Calculations with SevenNet-l3i5, run in SevenNet 0.13.0, are used here to find the strain along [100] under uniaxial stress that brings the volume per atom of Sr2HfMnO6 (P4/mmm) to 13.26 Å³ within 0.02 Å³. The search is confined to 0, +1.5, +3 and +4.5 %, as these are the only settings at which runs can be made.

Starting at 0 %, the calculation gives 13.13 Å³. The result so far is too low, and physics points the way: stretching a crystal usually gives it more volume. Moving accordingly to +3 % gives 13.36 Å³. A linear estimate puts the target at about +1.7 %. With +1.5 % as the closest available setting, the calculation returns 13.25 Å³. Close enough: the search is complete.